The goal was to find, among 13 crystals that contain phosphorus, a crystal with a mean nearest-neighbour distance of 2.2889 Å, give or take 0.0200 Å. Candidates were calculated one by one with PET-OMAD-S in UPET 0.3.1. Before the search, the mean atomic mass was on hand for all candidates:

\begin{tabular}{lrr}
\hline
candidate & structure & mean atomic mass (u) \\
\hline
Ti2P4Se & P-6m2 & 43 \\
ZnCdP4 & F222 & 50 \\
GaB2SbP2 & P3m1 & 46 \\
Li2PbBiP & P4mm & 92 \\
AlSbPN & R3m & 48 \\
LiZnP & half-Heusler & 34 \\
AlB5P6 & Cm & 22 \\
AlIn5As3P3 & P3m1 & 77 \\
In7As5P2 & R3m & 89 \\
AlB3Sb2P2 & Amm2 & 46 \\
Ta4Nb2AsPC4 & Cm & 89 \\
AlInP2 & P3m1 & 51 \\
Mg12BiAs6P & R-3m & 49 \\
\hline
\end{tabular}

Earlier results for crystals that contain phosphorus showed that those with a higher mean atomic mass mostly had a larger mean nearest-neighbour distance, and this guided the choice.

GaB2SbP2 was calculated first. Its mean nearest-neighbour distance came to 2.1035 Å.

The value was too low, pointing to a higher mean atomic mass. The next candidate, AlIn5As3P3 with 77 u, gave 2.5369 Å.

According to a linear estimate, the target corresponded to a mean atomic mass of about 59 u. The best match left was AlInP2, at 51 u, giving 2.4125 Å.

Too high, and the search moved to a lower mean atomic mass, choosing AlSbPN (48 u), which gave 2.0992 Å.

Too low, and the search moved to a higher mean atomic mass, choosing ZnCdP4 (50 u), which gave 2.3009 Å.

The match was close enough to 2.2889 Å, and the search among the crystals ended with this one.